## Target in-plane stress for HfC (rock salt): scan of biaxial strain in the (110) plane

Sought: the biaxial strain in the (110) plane at which HfC (rock salt) has an in-plane stress of 5.218 GPa, within 0.500 GPa. Calculations with optB88-vdW in SIESTA. Runs are possible only at -1, -0.5, +0.5 and +1 %.

At +0.5 %: 2.591 GPa.
The value so far is too low. Since more stretching needs more tensile stress, the next setting is +1 %, which gives 5.103 GPa.
The search is complete after two runs, as this result lies within tolerance.